Looking through crystals that contain phosphorus for a given minimum direct gap

The question is which of 9 crystals that contain phosphorus has a minimum direct gap of 0.85 eV, within 0.05 eV. We calculate the minimum direct gap with LDA in SIESTA 5.4.2, one candidate at a time. Before these calculations, the crystal structures had already been relaxed with rev-vdW-DF2.

We start with the mean atomic mass, which is known for all of them.

| candidate | structure | mean atomic mass (u) |
|---|---|---|
| AlB3P2N2 | P3m1 | 18.67 |
| AlB5P2N4 | P3m1 | 16.58 |
| AlB2P3 | Cmcm | 23.59 |
| GaB5P3N3 | P-6m2 | 21.56 |
| In2PCl | P-6m2 | 74.02 |
| MnBePCl | Cm | 32.59 |
| GaB3P2N2 | P3m1 | 24.01 |
| AlB3PN3 | Imm2 | 16.55 |
| B6PN5 | R32 | 13.82 |

The choice is guided by earlier results for crystals that contain phosphorus, in which a higher mean atomic mass mostly came with a smaller minimum direct gap.

So we try AlB3P2N2 first, and the minimum direct gap is 0.62 eV. The result is below the target, so we pick a crystal with a lower mean atomic mass, namely B6PN5 at 13.82 u, and get 1.78 eV. If we draw a straight line through the last two points, the target sits at a mean atomic mass near 17.71 u. The closest remaining candidate is AlB5P2N4, at 16.58 u, which gives 0.91 eV. Think of it as an interval on the number line, from 16.58 u to 18.67 u. That's where the mean atomic mass ought to be, given the results and the rule behind the search. Every untried candidate lies outside it. The nearest point we actually reached is AlB5P2N4, at 0.91 eV, so the search ends there.